## Setting the in-plane stress of Zn2Cd2SeS3 (P3m1) through the choice of biaxial strain in the (0001) plane

For Zn2Cd2SeS3 (P3m1), which biaxial strain in the (0001) plane brings the in-plane stress to -2.3 GPa, within 0.4 GPa? Each trial is a Stillinger-Weber calculation in LAMMPS 22 Jul 2025. The available settings are -3, -1.5, +1.5 and +3 %. There are no runs at any other setting.

The first calculation, at -3 %, yields -4.4 GPa.

We know that more stretching needs more tensile stress. With the current value too low, that points to +1.5 %, and the run there gives 2.0 GPa.

A straight line through the last two runs reaches the target at about -1.5 %. The nearest available setting is -1.5 %, which gives -2.2 GPa.

This lies within the tolerance of the target, and the search is done.